Among 10 films with (11-20) faces, the aim is to find one whose electron affinity is 1.60 eV, within 0.09 eV. Each candidate is calculated in turn with PBEsol using GPAW.

The table below lists the band gap of every candidate, taken from earlier calculations.

| candidate | crystal structure | film | band gap (eV) |
|---|---|---|---|
| Ga2CS(11-20) | R3m | 10.5 Å | 1.0 |
| Zn2HgTe3(11-20) | P3m1 | 8.8 Å | 1.3 |
| Mg3HgTe3S(11-20) | P3m1 | 4.5 Å | 2.4 |
| MgHgSe2(11-20) | R3m | 4.3 Å | 2.0 |
| Y2O3(11-20) | P-3m1 | 7.3 Å | 2.8 |
| Si2Ge(11-20) | P-3m1 | 3.9 Å, H-capped | 2.0 |
| CdPbTe2(11-20) | R-3m | 8.8 Å | 0.5 |
| Ge3TeSeS(11-20) | P3m1 | 9.9 Å | 0.5 |
| YAlN2(11-20) | R-3m | 9.6 Å | 1.4 |
| SrCd2Sb2(11-20) | P-3m1 | 7.1 Å | 0.4 |

The choice is guided by a trend seen in earlier results for films with (11-20) faces: those with a larger band gap mostly show a smaller electron affinity.

Starting with Zn2HgTe3(11-20), the electron affinity comes out at 3.83 eV.

The result is above the target. The next candidate, Y2O3(11-20), has a larger band gap of 2.8 eV and gives 1.56 eV.

With this result the target is met, and the search among the crystals is complete.